### The pressure that brings Nb5Mn5Si6 (P31m) to the wanted density

I search for the pressure that gives Nb5Mn5Si6 (P31m) a density of 6.663 g/cm³, within 0.010 g/cm³. The runs use PET-OMat-S in UPET. I can run the calculations at 0, 2, 4 and 6 GPa and at no other settings.

I start at 2 GPa and get 6.582 g/cm³.

The value so far is too low. Since pressure raises the density, I move to 4 GPa, which gives 6.660 g/cm³.

This lies within the tolerance, so I stop the search.